What biaxial strain in the (001) plane brings the in-plane stress of Pb6Te3SeS2 (Pmmm) to 1.3 GPa? We accept anything within 0.1 GPa and find it with r2SCAN calculations in the unnamed code. The settings we can run are -1.5, -0.75, +0.75 and +1.5 %, and those are the only ones available to us.

We begin at -1.5 %, which gives -1.5 GPa. Here the physics tells us where to go: more stretching needs more tensile stress. Our value is too low, so we step to +0.75 % and get 0.7 GPa. Putting a straight line through the last two results puts the target at roughly +1.36 %. The closest setting is +1.5 %, and there we get 1.3 GPa. That is within the tolerance, and the search stops after three runs.